Pressure required for a target mean nearest-neighbour distance in TaBe2 (cubic Laves)

The target is a mean nearest-neighbour distance of 2.3837 Å for TaBe2 (cubic Laves), within 0.0020 Å, and the setting to be found is the pressure. All runs use r2SCAN in the unnamed code. Calculations can be run only at the following settings: 0, 3, 6, 9 and 12 GPa.

A first run at 0 GPa gives 2.4333 Å. So far the result is too high. It is known that pressure usually brings the atoms closer together, and this points to 6 GPa as the next setting. That run gives 2.4069 Å.

A straight line through the last two runs reaches the target at about 11.3 GPa. The nearest available setting is 12 GPa, which gives 2.3835 Å. The value falls within the tolerance of the target, which completes the search in three runs.